The task is to find which of 8 sheets that contain iron has an energy above the bulk of 0.480 J/m², within 0.009 J/m². We calculate the energy above the bulk one candidate at a time with PBE+D3(BJ) in GPAW. We already know the mean nearest-neighbour distance of each candidate from earlier calculations, listed here.

| candidate | form | mean nearest-neighbour distance (Å) |
|---|---|---|
| FeS | single layer | 2.1733 |
| FeTe | 3 layers | 2.5574 |
| Fe2AsCl | single layer | 2.4356 |
| Fe2TeSe | 3 layers | 2.4370 |
| Nb4FeSe8 | single layer | 2.4997 |
| Fe2AsI | 4 layers | 2.4870 |
| Fe2PBr | 3 layers | 2.3547 |
| FeCoO4 | single layer | 1.8834 |

Among sheets that contain iron, those with a larger mean nearest-neighbour distance mostly have a higher energy above the bulk, according to earlier results. We use this to choose the next candidate.

1. We start with Fe2TeSe, which gives 0.593 J/m².
2. Too high. The next choice is Fe2PBr, with a smaller mean nearest-neighbour distance of 2.3547 Å, and it returns 0.561 J/m².
3. Fitting a straight line to the last two points gives a mean nearest-neighbour distance of roughly 2.1464 Å. Of the remaining crystals, FeS comes closest at 2.1733 Å. It yields 0.485 J/m².

This crystal fits the target of 0.480 J/m², and the search stops here.